**Target birefringence of BaNa2MgP2O8 (P-3) and the biaxial strain in the (0001) plane that yields it**

Calculations with PBE in VASP 6.6.1 determine at which biaxial strain in the (0001) plane the birefringence of BaNa2MgP2O8 (P-3) comes to -0.0025 within 0.0004. The available settings are limited to -2.25, -1.5, -0.75 and 0 %.

Our starting point is 0 %, with a result of -0.0081. Because the first run already sits at the end of the available range and its result is too low, the search continues on the one remaining side with -1.5 %, which yields -0.0024. The search therefore ends after two runs, since the result falls within the tolerance. Interpolation between the runs gives about -1.474 % as the setting for exactly -0.0025.